We look for the biaxial strain in its plane that brings the effective hole mass of BiSbTe2Se (single layer) to 0.654 mₑ, allowing a deviation of 0.008 mₑ. Each run uses PBE in FLEUR. Runs are possible at 0, +1, +2 and +4 % and at no other setting.

Starting at 0 %, we obtain 0.317 mₑ. Next comes +2 %, which gives 0.633 mₑ. It is chosen because the first run, made at the extreme setting, gave a value that was too low, so only settings on the opposite side are left to try.

The last step went the right way but not far enough, so the next run is at +4 %, further on. It gives 0.673 mₑ. The closest result is the one for +4 %, at 0.673 mₑ, but it is still outside the tolerance. The target of 0.654 mₑ lies between the results for the neighbouring settings +2 % and +4 %, and a straight line between those two results reaches it at about +3.0 %.

Here are all the runs in the sequence in which they were done.

```json
[
  {"strain (%)": 0, "hole mass (mₑ)": 0.317},
  {"strain (%)": 2, "hole mass (mₑ)": 0.633},
  {"strain (%)": 4, "hole mass (mₑ)": 0.673}
]
```